# Finding the pressure that gives TiRu (CsCl type) a chosen product of resistivity and mean free path

This search looks for the pressure that gives TiRu (CsCl type) a product of resistivity and mean free path of 14.610 ×10⁻¹⁶ Ω m², to within 0.040 ×10⁻¹⁶ Ω m². Each run is an LDA calculation in FLEUR MaX-R8.1. The geometries come from an earlier relaxation with PBE. Calculations are available only at 0, 1.5, 3 and 4.5 GPa.

The first run, at 0 GPa, gives 15.100 ×10⁻¹⁶ Ω m². A result that is too high at an extreme setting leaves settings on one side only. The search therefore continued with 3 GPa. This run gave 14.726 ×10⁻¹⁶ Ω m². A linear estimate from the last two runs puts the target near 3.9 GPa. The closest setting is 4.5 GPa, which gives 14.543 ×10⁻¹⁶ Ω m². The search ended without a suitable setting. The settings 3 GPa and 4.5 GPa are neighbours, and the target lies between their results. Neither result is within the tolerance. The closest is 4.5 GPa, with 14.543 ×10⁻¹⁶ Ω m². Linear interpolation places the target of 14.610 ×10⁻¹⁶ Ω m² at about 4.0 GPa.